Which of the crystals that contain magnesium has the wanted formation energy

The aim is to find, among 10 crystals that contain magnesium, a crystal whose formation energy is −2.2880 eV/atom, to within 0.1000 eV/atom. Candidates are calculated one after the other using PBEsol in VASP. For each candidate, the volume per atom is known from earlier calculations:

```
candidate,structure,volume per atom (Å³)
MgTiIn2S6,R3,20.33
MgSc2O4,I4/mmm,10.74
MgZnCd4O6,C2,14.65
Mg2Pb3As3,P4mm,23.67
LiMgAlF6,P312,9.84
Mg2ZnCdSe2S2,C2/m,19.05
MgZnSbI,P3m1,34.01
Mg3Ge2O7,Cmc2_1,9.56
Mg2Ni3B,R-3m,11.44
MgCd2O3,P3m1,14.84
```

Among crystals that contain magnesium, a larger volume per atom has mostly gone with a higher formation energy in earlier results. That is a useful guide for picking the next candidate.

The first crystal calculated is MgTiIn2S6. Its formation energy is −0.9295 eV/atom. That is above the target. Next comes Mg2Ni3B, with a smaller volume per atom of 11.44 Å³, and it gives −0.2286 eV/atom. The result for Mg2Ni3B moved away from the target, against the rule of thumb, so the volume per atom is not all that counts. The search goes on. Since the result is above the target, a crystal with a smaller volume per atom comes next. Mg3Ge2O7, at 9.56 Å³, gives −2.2930 eV/atom. That is close enough to −2.2880 eV/atom, which makes this the crystal the search was after.